### Crystals of space group P2/m: search for a given Young's modulus

The question was which of 8 crystals of space group P2/m has a Young's modulus of 108.6 GPa, within 10.0 GPa. We calculated the Young's modulus for one candidate at a time with MACE-MPA-0 in MACE.

The table below lists the volume per atom of each candidate, taken from earlier calculations.

```
candidate     volume per atom (Å³)
AlAgPt2W12                   15.70
SiGe3O8                       9.29
Ni5Pd                        11.76
Ni2Pt3Ru5                    13.91
SrLi8CdB4O12                 10.70
LiMgGa2                      17.52
HfMo3N4                      10.59
MnFeB8                        7.11
```

For crystals of space group P2/m, earlier results indicated that the Young's modulus is mostly lower where the volume per atom is larger. The choice was guided by this.

For SiGe3O8, the first candidate, the result was 357.9 GPa. Too high. The next candidate, AlAgPt2W12, had a larger volume per atom of 15.70 Å³ and came out at 253.7 GPa. Since the result was too high, we chose LiMgGa2, with a larger volume per atom (17.52 Å³). Its result was 49.8 GPa. The search was closed after three runs without finding a suitable crystal. To reach 108.6 GPa, the volume per atom would have had to lie between 15.70 Å³ and 17.52 Å³, going by the rule and the results obtained. The untried candidates all fell outside this range. The closest value recorded was 49.8 GPa, for LiMgGa2.